**The minimum direct gap of C (diamond) as a function of thickness of a hydrogen-capped film with (110) faces**

We searched for the thickness of a hydrogen-capped film with (110) faces that brought the minimum direct gap of C (diamond) to 2.281 eV, to within 0.030 eV, using PBEsol calculations in VASP 6.6.1. Only a fixed set of settings was available for the simulations: 3.8, 5, 6.3 and 7.5 Å.

Starting at 7.5 Å, the calculation returned 2.177 eV. The first run had used the setting at one end of the range, and its value came out too low. That left only settings on one side, so the next run used 6.3 Å, which gave 2.294 eV. This result fell within the tolerance, so no further runs were needed. In all, the search took two runs.